This search runs through 14 films with (11-20) faces that contain tellurium one by one. It stops at an electron affinity of 3.53 eV, within 0.05 eV. All calculations use r2SCAN in VASP.

The table lists the band gap for each candidate. The values come from earlier calculations.

| candidate | crystal structure | film | band gap (eV) |
|---|---|---|---|
| MgCdTe2(11-20) | R3m | 11.4 Å | 2.25 |
| CdHg2Te2Se(11-20) | P3m1 | 4.6 Å | 1.78 |
| CdHgTeS(11-20) | P3m1 | 6.6 Å | 1.67 |
| SrGeTeO6(11-20) | P312 | 10.2 Å | 2.32 |
| Sn3Te2Se(11-20) | P-3m1 | 8.7 Å | 0.84 |
| NiTeSe(11-20) | P3m1 | 3.7 Å | 0.20 |
| Sn3TeSeS(11-20) | P3m1 | 8.5 Å | 1.01 |
| MgHg2Te2S(11-20) | P3m1 | 4.5 Å | 2.03 |
| Zn4HgTe5(11-20) | R3m | 4.4 Å | 2.26 |
| Hg3TeS2(11-20) | P3m1 | 4.4 Å | 1.52 |
| ZnCdTe2(11-20) | P3m1 | 11.0 Å | 2.05 |
| GaHgSbTe(11-20) | R3m | 11.1 Å | 0.87 |
| MgTe(11-20) | wurtzite | 13.8 Å | 3.28 |
| MgZnCd3Te5(11-20) | R3m | 6.8 Å | 2.12 |

For films with (11-20) faces that contain tellurium, band gap and electron affinity tend to move in opposite directions. Earlier results show a larger band gap mostly paired with a smaller electron affinity. This steers the choice. Candidate one is MgZnCd3Te5(11-20). Result: 3.46 eV. Too low. MgHg2Te2S(11-20), with a smaller band gap of 2.03 eV, comes next. It yields 3.68 eV. Too high. ZnCdTe2(11-20), with a larger band gap of 2.05 eV, comes next. It yields 3.49 eV. This crystal meets the target of 3.53 eV. The search stops.